We ask what pressure brings the lattice parameter c of SrCaHf2O6 (P4/mmm) to 4.0749 Å, allowing a deviation of 0.0040 Å. The answer is sought through calculations with PBE in VASP 6.6.1. The search is confined to the settings 0, 3, 6 and 12 GPa, since these are the only ones at which a run can be made.

At 0 GPa, the starting point, the result is 4.1195 Å.

It is known that pressure usually shortens the lattice parameters. With the current value too high, this fixes the side on which the search must continue, and the run with 6 GPa returned 4.0733 Å. That is close enough to 4.0749 Å, so no further run is needed.